## Determination of the biaxial strain in its plane that sets the band gap of W2Mo2Te4Se3S (single layer)

This search looks for the biaxial strain in its plane that gives W2Mo2Te4Se3S (single layer) a band gap of 1.165 eV, allowing 0.010 eV. All runs are done in VASP 6.6.1 with PBE. For this search, runs are limited to 0, +0.5, +1 and +1.5 %.

The search starts at +1.5 %, which gives 1.079 eV. Because the starting setting lies at the edge of the range and its result is too low, the remaining settings all lie on one side. Of these, +1 % is run next and yields 1.168 eV. This is within the tolerance of the target, and the search stops after two runs.